**Bi2TeSe2 (single layer): setting electron affinity by biaxial strain in its plane**

This search looks for the biaxial strain in its plane at which the electron affinity of Bi2TeSe2 (single layer) comes to 4.660 eV, to within 0.020 eV. HSE06@PBE calculations, run in GPAW. Structures were relaxed beforehand with LDA. We can compute at -1.6, -0.8, 0, +0.8 and +1.6 %, and at no setting in between.

At 0 % the result is 4.437 eV. The value falls short of the target. A probe at +0.8 % returns 4.548 eV. Drawing a line through the last two results gives about +1.61 %. At +1.6 % the result is 4.655 eV. At +1.6 % the result, 4.655 eV, meets the target of 4.660 eV.

The table below lists every run from this entry in order of execution.

| strain (%) | electron affinity (eV) |
|---|---|
| 0 | 4.437 |
| 0.8 | 4.548 |
| 1.6 | 4.655 |